# Candidate crystals that contain thorium for a prescribed Debye temperature

Among 12 crystals that contain thorium, the aim is to find one with a Debye temperature of 637.65 K, within 9.00 K. The Debye temperature is calculated with r2SCAN in the unnamed code, one candidate at a time.

For each candidate, earlier calculations provide the mean nearest-neighbour distance. They are summarised below.

```
candidate,structure,mean nearest-neighbour distance (Å)
ThAs,CsCl type,3.161
ThNa2F6,P-62m,2.266
ThAl8Cu4,I4/mmm,2.631
Th4AsP3,Im-3m,3.103
ThNi2,cubic Laves,2.720
ThMg2,cubic Laves,3.197
ThAsTe,P4/nmm,3.118
ThAg2,P6/mmm,2.965
ThAl4C4,I4/m,2.065
ThNCl,P4/nmm,2.636
Th5Sn3,P6_3/mcm,3.220
ThPt,Cmcm,3.006
```

For crystals that contain thorium, the Debye temperature has mostly decreased as the mean nearest-neighbour distance increased in earlier results. The choice of the next candidate follows this pattern.

For the first candidate, ThNCl, the Debye temperature is 292.15 K. The value falls short of the target, so the search moves to a smaller mean nearest-neighbour distance. The next candidate, ThAl4C4, has 2.065 Å. It yields 632.41 K. This crystal is therefore the one sought, and the search ends.